Which of the films with (10-10) faces reaches the wanted electron affinity

This search goes through 9 films with (10-10) faces to find an electron affinity of 3.38 eV, within 0.07 eV. One candidate is calculated at a time, using PBE in ABINIT 10.8.3. Known values of the band gap, from earlier calculations, are listed for each candidate below.

```
candidate       crystal structure             film  band gap (eV)
Al5GaN6(10-10)               P31m           14.1 Å          2.891
BN(10-10)                wurtzite           11.1 Å          3.846
GaN(10-10)               wurtzite            5.6 Å          1.788
K3I2Br(10-10)               P-3m1            4.3 Å          2.937
Hg2SeS(10-10)              P6_3mc            3.8 Å          0.533
AlN(10-10)               wurtzite           16.3 Å          2.707
ZrSiC2(10-10)              P6_3mc            8.8 Å          0.470
Sc2InN3(10-10)              P-3m1            8.5 Å          0.288
SiC(10-10)               wurtzite  8.0 Å, H-capped          2.997
```

The search relies on a trend seen in earlier results for films with (10-10) faces. Those with a larger band gap mostly have a smaller electron affinity.

For a start, BN(10-10) is taken. Its electron affinity is 2.59 eV. The value lies below the target, so the next candidate needs a smaller band gap. AlN(10-10), with 2.707 eV, gives 2.92 eV. That is too low, so the next candidate has a smaller band gap: GaN(10-10), with 1.788 eV. It gives 3.92 eV. The search ends without a match. Based on the results so far and the rule that guided the search, the wanted crystal should have a band gap between 1.788 eV and 2.707 eV. None of the untried candidates falls in that range. The closest result was that of AlN(10-10), at 2.92 eV.